At which biaxial strain in the (111) plane does CsKTeCl6 (F-43m) reach a density of 2.77 g/cm³, within 0.01 g/cm³? We answer this with PBE calculations in GPAW. Only the settings 0, +1.5, +3 and +4.5 % are available for runs.

A first run at 0 % returns 2.89 g/cm³.

It is known that stretching a crystal usually lowers its density. As the current value is too high, the search moves to +3 % and obtains 2.77 g/cm³. The target of 2.77 g/cm³ is thus met within the tolerance after two runs.